Among 14 films with (100) faces, one with an ionisation energy of 5.909 eV, within 0.100 eV, is sought. Candidates are calculated one at a time with PBE in the unnamed plane-wave code.

For each candidate, the band gap from earlier calculations is as follows.

| candidate | crystal structure | film | band gap (eV) |
|---|---|---|---|
| AlIn2As2N(100) | Imm2 | 7.7 Å | 0.15 |
| LaClO(100) | P4/nmm | 8.3 Å | 4.21 |
| Sr3Ca3Ti6S4O14(100) | – | 8 Å, S at the surface | 1.36 |
| In3Cu5O4(100) | P2 | 4.5 Å | 0.45 |
| Lu2Si3N4O3(100) | P-42_1m | 7.6 Å | 1.25 |
| Sr2HfSnO6(100) | I4/m | 11.5 Å | 2.66 |
| Ga3As2P(100) | Imm2 | 4.0 Å | 1.67 |
| Sr2NiWO6(100) | I4/m | 5.6 Å | 0.66 |
| Li2GeO3(100) | Cmc2_1 | 9.7 Å | 3.66 |
| YTiO3(100) | Pnma | 5.7 Å | 0.26 |
| In5AsP4(100) | Imm2 | 6.4 Å | 0.70 |
| KAlF4(100) | I-4m2 | 7.3 Å | 6.40 |
| Al2O3(100) | C2/m | 5.8 Å | 4.20 |
| Al2BN3(100) | Cmc2_1 | 8.9 Å | 2.73 |

Earlier results for films with (100) faces show that a larger band gap mostly goes with a higher ionisation energy. This guides the choice among the candidates.

In3Cu5O4(100) comes first and gives 4.248 eV. The result is too low, so Sr2HfSnO6(100) follows, with a larger band gap of 2.66 eV. It yields 5.995 eV. The result is within the tolerance, and this crystal is the one sought.